We want to find the biaxial strain in its plane at which VRe2Se2S4 (single layer) has a film height of 3.243 Å, to within 0.005 Å. The calculations use PET-OMAD-S in UPET. Only the settings 0, +1, +2 and +4 % can actually be computed here.

We start at 0 % and get 3.281 Å.

We started at the edge of the range and landed too high. From here the search can only go one way, so we try +1 %. This gives 3.246 Å. That meets the target, so we stop after two runs.